### Finding the biaxial strain in the (001) plane that gives HfSi2GeO8 (I-4m2) a chosen minimum direct gap

The task was to set the biaxial strain in the (001) plane so that HfSi2GeO8 (I-4m2) had a minimum direct gap of 2.75 eV, within 0.02 eV. Calculations with LAK in VASP 6.6.1 answered it. A prior relaxation with PBEsol supplied the crystal structures. The available settings were -3, -2, -1 and 0 %. No others could be used.

We started at −1 %. The result was 2.61 eV. That was too low. One run did not show which way to go, so we tried −3 %. It gave 2.88 eV. Fitting a straight line to the last two points gave about −2.0 %. At −2 %, the nearest available setting, the value was 2.74 eV. That fell within the tolerance. No further run was needed.